Finding the biaxial strain in the (111) plane that brings Mg2OsH6 (Fm-3m) to a chosen minimum direct gap

This search asks which biaxial strain in the (111) plane gives Mg2OsH6 (Fm-3m) a minimum direct gap of 3.177 eV, to within 0.007 eV. Each step is an LDA (VWN) calculation in FLEUR MaX-R8.1. The structures come from an earlier relaxation with PBEsol. We can compute the crystal only at -1.5, 0, +1.5 and +3 %.

Starting at 0 %, we get 3.196 eV. This exceeds the target. A second setting, -1.5 %, tells us more: it gives 3.208 eV. A straight line through the last two runs reaches the target at about +2.4 %. The nearest available setting is +3 %, and it gives 3.111 eV. The results at 0 % and +3 % enclose the target. At +1.5 %, between the two, the value is 3.160 eV. Neither 0 % nor +1.5 % hits the target within the tolerance, although these neighbouring settings bracket 3.177 eV. The closest result belongs to +1.5 %, at 3.160 eV. Drawing a straight line between the two gives an estimate of about +0.8 % for where the target lies.

Every run mentioned so far appears in the table below, listed in the order it took place.

| strain (%) | minimum direct gap (eV) |
|---|---|
| 0 | 3.196 |
| -1.5 | 3.208 |
| 3 | 3.111 |
| 1.5 | 3.160 |